For AlAs (wurtzite), the aim is to find the thickness of a film with (10-10) faces at which the mean nearest-neighbour distance comes to 2.434 Å within 0.001 Å. Calculations with PBEsol, carried out in GPAW, settle the matter. Only the settings 3.5, 6.9, 10.4 and 13.9 Å are open to calculation, which means that the value in question has to be located within this fixed set.

Starting at 10.4 Å, one obtains 2.425 Å. As the result is too low and one run is not enough to tell the direction, we try 3.5 Å next, which gives 2.406 Å. As the result has moved away from the target, the search turns back to 13.9 Å, on the other side, where the result is 2.434 Å. The result falls within the tolerance of the target, and the search is complete after three runs.